# Search among crystals of space group Fm-3m for a prescribed minimum direct gap

From a set of 8 crystals of space group Fm-3m, a crystal with a minimum direct gap of 1.593 eV, within 0.060 eV, is to be found by successive PW91 calculations with ABINIT 10.8.3. The geometries used here were obtained from an earlier relaxation with PBE.

For every candidate, the mean atomic mass is already available and is listed below.

| candidate | mean atomic mass (u) |
|---|---|
| K2NiF6 | 27.88 |
| Ba2ZrSnO6 | 58.06 |
| Cs2NiF6 | 48.72 |
| Rb2NiF6 | 38.18 |
| Ba2ZrPbO6 | 66.91 |
| Ba2YNbO6 | 55.25 |
| Ba2ZrTiO6 | 50.97 |
| Na2NiF6 | 24.30 |

For crystals of space group Fm-3m, it is known from earlier results that the minimum direct gap is mostly larger where the mean atomic mass is higher. This relation is applied when candidates are chosen. Ba2ZrSnO6 is calculated first and gives 3.708 eV. Since this result is too high, a crystal with a lower mean atomic mass is selected next: Na2NiF6, with 24.30 u, which gives 1.420 eV. A linear estimate from the last two results puts the target near a mean atomic mass of 26.85 u. The nearest remaining candidate, K2NiF6, with 27.88 u, yields 1.566 eV. This result is within the tolerance, so this crystal was identified as the one sought.